To see at which biaxial strain in the (11-20) plane BaSr2Ti3O9 (P-3m1) attains a volume per atom of 12.151 Å³, within 0.030 Å³, we run a sequence of calculations with rigid-ion Morse in LAMMPS 22 Jul 2025. It is worth stating the constraint explicitly: the only settings available for runs are -1, 0, +1 and +2 %.

A first run at 0 % yields 12.328 Å³.

The value so far is too high. Since stretching a crystal usually gives it more volume, the next setting should lie on the side this indicates, and so we take -1 %, which gives 12.157 Å³. This is within the tolerance, and the search is complete after two runs.